Screening crystals that contain oxygen for a target band gap

Which of 11 crystals that contain oxygen has a band gap of 3.4 eV, within 0.1 eV? The band gap is calculated with revPBE in Quantum ESPRESSO, one candidate at a time. The mean nearest-neighbour distance of each candidate is known from earlier calculations:

| candidate | mean nearest-neighbour distance (Å) |
|---|---|
| Ba2TiNbO6 (Fm-3m) | 2.2200 |
| LaAlO3 (R-3c) | 2.0477 |
| SiGeO4 (I-4) | 1.6595 |
| TiO2 (P3_221) | 1.8260 |
| ScGaO3 (R3c) | 1.9846 |
| GeO2 (P3_221) | 1.7662 |
| ZnO (rock salt) | 2.1795 |
| PbZrO3 (cubic perovskite) | 2.2772 |
| Al2GaInO6 (R3) | 1.9465 |
| CdAl2O4 (spinel) | 1.9974 |
| TiSiO4 (I-4) | 1.6656 |

For crystals that contain oxygen, earlier results link a larger mean nearest-neighbour distance mostly to a smaller band gap. The search uses this to choose candidates. First candidate: SiGeO4, giving 4.7 eV. Too high. Next is TiO2, whose mean nearest-neighbour distance is larger at 1.8260 Å, giving 3.4 eV. The result is within the tolerance, and this crystal is the one sought.